Finding a target minimum direct gap among crystals of space group I4/mmm

Among 10 crystals of space group I4/mmm, we look for one that reaches a minimum direct gap of 1.0 eV, within 0.2 eV, calculating each candidate with PBEsol in Quantum ESPRESSO. We know the formation energy of each candidate from earlier calculations, and the table shows these values.

| candidate | formation energy (eV/atom) |
|---|---|
| K2SrTa2O7 | -2.828 |
| Sc2AlInN4 | -1.236 |
| YSc2GaN4 | -1.448 |
| YSc2AlN4 | -1.688 |
| YSc2InN4 | -1.402 |
| Na2MgF4 | -3.037 |
| Na3Cu2F5 | -1.897 |
| Ti2Pb3O7 | -2.146 |
| K3BrCl2 | -1.948 |
| Ba2CdN2 | -0.372 |

Earlier results for crystals of space group I4/mmm guide the search. In these crystals, the minimum direct gap is mostly smaller when the formation energy is higher. A first calculation for YSc2GaN4 yields 0.4 eV. Too low, so we pick a crystal with a lower formation energy, namely YSc2AlN4 at -1.688 eV/atom. It yields 0.3 eV. YSc2AlN4 does not follow the rule of thumb: its result lies further from the target, so more than the formation energy matters. Since the value is too low, we choose Na3Cu2F5, with a lower formation energy of -1.897 eV/atom. The calculation gives 0.9 eV. That matches the target of 1.0 eV, and the search stops after three runs.